In this exercise we ask at which pressure the lattice parameter a of Cu2ClF (P4/mmm) reaches 3.390 Å, within 0.006 Å. We answer it with PBEsol calculations in VASP. Only the settings 0, 2, 4 and 8 GPa are open to us, so we work with these.

We start at 0 GPa. The result is 3.470 Å. The value so far is too high. Since pressure usually shortens the lattice parameters, the next setting should be 4 GPa. It gives 3.394 Å. That is close enough to the target of 3.390 Å, and we can stop.